At what thickness of a film with (11-20) faces does AlBN2 (P3m1) have an electron affinity of 2.815 eV, within 0.030 eV? PBEsol runs in GPAW are used to find out. Runs are possible only at 4.3, 5.7, 7.1 and 8.6 Å.

A first calculation at 4.3 Å returns 3.136 eV. Already at an end of the range, the first run gave a value that is too high. That leaves settings on one side only. Next is 5.7 Å, which gives 2.805 eV. This lies within the tolerance. Done in two runs.